**Setting the band gap of GaInAsP (Pmm2) by way of the strain along [001] under uniaxial stress**

We look for the strain along [001] under uniaxial stress that brings the band gap of GaInAsP (Pmm2) to 0.28 eV (tolerance 0.01 eV), calculating with vdW-DF-C09 in SIESTA. The choice is limited to -3.6, -2.4, -1.2 and 0 %. Settings in between can't be run.

The search begins at 0 %, with a result of 0.20 eV. Too low on the first run, at the edge of the range. Only one direction is left to search. With −1.2 %, the result is 0.24 eV. A straight line through the last two runs reaches the target at about −2.4 %. The nearest available setting is −2.4 %, which gives 0.28 eV. This meets the target, and we stop.